The biaxial strain in the (11-20) plane is sought at which the volume per atom of GeTe (R3m) comes to 26.918 Å³ (tolerance 0.070 Å³). Method: PBEsol in VASP. Runs are possible only at -1.6, -0.8, 0, +0.8 and +1.6 %.

The first run, at +0.8 %, gives 26.551 Å³. Stretching a crystal usually gives it more volume. With the value too low, the search moves to +1.6 %, which gives 26.879 Å³. The target of 26.918 Å³ is met within the tolerance, and the search stops here.